I search for the biaxial strain in the (0001) plane that gives WMoS4 (P-6m2) an effective hole mass of 0.669 mₑ, within 0.006 mₑ. The runs use GLLB-SC in GPAW. For the structures, I rely on relaxations done with rev-vdW-DF2 before the present calculations. Keep in mind that the setup allows -0.8, 0, +0.8 and +1.6 % and nothing else.

My first run is at +0.8 %. It gives 0.753 mₑ. The value is too high. With only one run I cannot tell the direction, so I try 0 % next and get 0.769 mₑ. Wrong direction, so +1.6 %, on the other side, is next. It gives 0.665 mₑ. That is within the tolerance, and the search stops here. By interpolation between the runs, the value would be exactly 0.669 mₑ at about +1.564 %.